## Screening of crystals that contain tellurium by volume per atom

Calculations with r2SCAN in the unnamed plane-wave code were made, one candidate at a time, to find which of 16 crystals that contain tellurium had a volume per atom of 11.2 Å³ within 0.7 Å³. For all candidates the mean atomic mass was known in advance:

| candidate | structure | mean atomic mass (u) |
|---|---|---|
| Zn2AlCuTe4 | I-42m | 91.5 |
| CaTi2PbTeO5 | Amm2 | 55.1 |
| Cd3Hg3Te5S | Pmmm | 134.1 |
| ZrTe | NiAs type | 109.4 |
| SnPb3Te4 | C2/m | 156.3 |
| Sb2Te2Se | P2_1/m | 115.5 |
| GePb3TeSe3 | Cm | 132.3 |
| MgBe3Te2S2 | R3m | 46.3 |
| TeO3 | R-3c | 43.9 |
| TeSe3 | R-3c | 91.1 |
| Zn2CdHg3Te3S3 | Cm | 110.3 |
| ZnTe | P6_222 | 96.5 |
| La2BeSb2Te | P-6m2 | 109.7 |
| RuTeSe | Pmn2_1 | 102.5 |
| Ca2ZnTe3 | P6_322 | 88.1 |
| Zn3Cd3TeSe3S2 | P31m | 80.2 |

The candidates were ordered using earlier results for crystals that contain tellurium: in those, a higher mean atomic mass mostly meant a larger volume per atom.

The first candidate was CaTi2PbTeO5, with a volume per atom of 17.2 Å³.

The value was above the target. A lower mean atomic mass was needed, and TeO3, at 43.9 u, gave 11.5 Å³.

This was the crystal that was sought, and the search stopped after two runs.